Which of 16 crystals that contain indium comes to a density of states near the Fermi level of 0.28 states/eV per atom, within 0.04 states/eV per atom, was determined through successive AM05 calculations in Elk 10.4.9, one candidate per run. All calculations start from geometries that had been relaxed with PBEsol. The table below gives the known mean atomic mass of every candidate.

\begin{tabular}{lr}
\hline
candidate & mean atomic mass (u) \\
\hline
La3In (P6\_3/mmc) & 132.9 \\
InSb (rock salt) & 118.3 \\
BaIn (CsCl type) & 126.1 \\
Sc3In (Cu3Au type) & 62.4 \\
In2O (Pn-3m) & 81.9 \\
InPdSn2 (P-3m1) & 114.7 \\
HfIn (CsCl type) & 146.7 \\
LiIn (Fd-3m) & 60.9 \\
InAuO2 (R-3m) & 85.9 \\
Li2LaIn (Heusler) & 66.9 \\
ScInTe2Se (P2/m) & 98.8 \\
ScInPd2 (Heusler) & 93.2 \\
InAg3 (Cu3Au type) & 109.6 \\
InPt3 (Cu3Au type) & 175.0 \\
AlInCu (Fmmm) & 68.4 \\
ScTaIn2As2 (F222) & 100.9 \\
\hline
\end{tabular}

Among crystals that contain indium, a higher mean atomic mass has in earlier results mostly gone with a higher density of states near the Fermi level, which served as a guide in choosing the next candidate.

The search begins with La3In, which gives 1.32 states/eV per atom.

The result lies above the target, and the search moves to a lower mean atomic mass. For LiIn (60.9 u) the calculation yields 0.20 states/eV per atom.

Drawing a straight line through the last two points suggests a mean atomic mass of roughly 66.0 u, and Li2LaIn, at 66.9 u, is the closest candidate left. Its value is 0.28 states/eV per atom.

Its result meets the target of 0.28 states/eV per atom within the tolerance, which identifies it as the crystal sought.